Finding the share of In replaced by B that gives InN (wurtzite) a chosen mean nearest-neighbour distance

The aim is to find the share of In replaced by B at which InN (wurtzite) has a mean nearest-neighbour distance of 1.70 Å, within 0.03 Å. Method: PBEsol in Quantum ESPRESSO 7.5. The search is limited to 0, 33.3, 66.7, 83.3 and 100 %, as runs at other settings are not possible.

The search starts at 33.3 %, with a result of 1.78 Å. The value is above the target. With one run the direction is unknown, so a second run follows at 66.7 %. It gives 1.68 Å. That result is close enough to 1.70 Å. The search stops after two runs.